Among 8 crystals of space group I-42d that contain nitrogen, we look for a bulk modulus of 139 GPa, to within 2 GPa, running PBEsol in the unnamed code for one candidate after another. The formation energy of each candidate is known from earlier calculations, as listed below.

\begin{tabular}{lr}
\hline
candidate & formation energy (eV/atom) \\
\hline
GeSn2N4 & 0.1126 \\
BeGeN2 & -0.7352 \\
Ge2SnN4 & 0.0182 \\
MgSiN2 & -1.2487 \\
MgGeN2 & -0.6497 \\
BePbN2 & 0.0507 \\
AgAsN2 & 0.5215 \\
Hf2GeN4 & -1.0863 \\
\hline
\end{tabular}

The choice is guided by earlier results for crystals of space group I-42d that contain nitrogen: where the formation energy is higher, the bulk modulus is mostly lower.

The first candidate is MgGeN2, and its bulk modulus comes out as 155 GPa.

Too high. Turning to a higher formation energy, the next candidate is Ge2SnN4 (0.0182 eV/atom), which gives 139 GPa.

The search ends here, after two runs: this crystal meets the target, 139 GPa.